Identifying a crystal with a specified formation energy among crystals that contain selenium

We sought the crystal among 12 crystals that contain selenium whose formation energy is -0.872 eV/atom, within 0.040 eV/atom. The formation energy was calculated for one candidate at a time with PBEsol in GPAW.

The candidates and their known mean atomic mass are listed below.

| candidate | mean atomic mass (u) |
|---|---|
| Ga2CuAgTe2Se2 (C2) | 91 |
| MnSbSe2I (C2/m) | 92 |
| Mg3SeO2 (P-3m1) | 31 |
| BeCd2Se3 (P3m1) | 78 |
| MnCuTeSe (Cm) | 81 |
| Ge7Se5S2 (C2/m) | 69 |
| Ge7SnSe4S4 (Cmmm) | 67 |
| MgZn3Se2S2 (Amm2) | 55 |
| In2BiSbSe4 (C2/m) | 110 |
| ZnGa2Se4 (Aem2) | 74 |
| Zn4Pb4SeS7 (Cm) | 87 |
| Mg2SeS (P-4m2) | 40 |

The search is guided by a trend seen in earlier results for crystals that contain selenium. In these, a higher mean atomic mass is mostly accompanied by a higher formation energy.

1. For the first candidate, In2BiSbSe4, the formation energy came out as -0.333 eV/atom.
2. To lower the result, the next candidate needed a lower mean atomic mass. Zn4Pb4SeS7, with 87 u, gave -0.601 eV/atom.
3. A linear estimate from the last two results places the target near a mean atomic mass of 64 u. The closest remaining candidate is Ge7SnSe4S4 (67 u), which gave -0.266 eV/atom.
4. The result for Ge7SnSe4S4 moved away from the target, against the rule of thumb. So the mean atomic mass is not all that counts. To lower the result, the next candidate needed a lower mean atomic mass. Mg2SeS, with 40 u, gave -1.311 eV/atom.
5. The last two results define a straight line that reaches the target at a mean atomic mass of about 51 u. The nearest remaining candidate, MgZn3Se2S2 with 55 u, gave -0.869 eV/atom.

It is therefore the crystal that was looked for. The search required five runs.